We calculate the elastic constant C44 of 12 crystals of space group Fm-3m one by one with MACE-MPA-0 in MACE 0.3.16 until one reaches 40.5 GPa within 4.0 GPa.

The table below collects the volume per atom of every candidate from earlier calculations.

| candidate | volume per atom (Å³) |
|---|---|
| Ba2AlSbO6 | 13.16 |
| Sr2HfGeO6 | 12.61 |
| NiW3 | 14.85 |
| BaSr3 | 56.24 |
| Sc6Ga2O | 18.76 |
| Ca6AuSiN2 | 22.54 |
| LiOsPb2O6 | 12.94 |
| Ba2HfTiO6 | 13.96 |
| Rb2TeBr6 | 38.40 |
| LaYSc2O6 | 13.24 |
| NaLi3 | 24.09 |
| Rb2SeBr6 | 35.91 |

Among crystals of space group Fm-3m, a larger volume per atom mostly goes with a lower elastic constant C44, according to earlier results. The search uses this to pick the next candidate. We calculate NaLi3 first and obtain 9.4 GPa. We continue with Ba2HfTiO6, whose volume per atom is smaller at 13.96 Å³, because the last result is too low. This yields 101.7 GPa. From a linear estimate through the last two results, the target lies at a volume per atom of about 20.68 Å³. The closest remaining crystal, Ca6AuSiN2 (22.54 Å³), gives 38.7 GPa. The value lies within the tolerance, so this is the crystal in question and no further candidates need checking.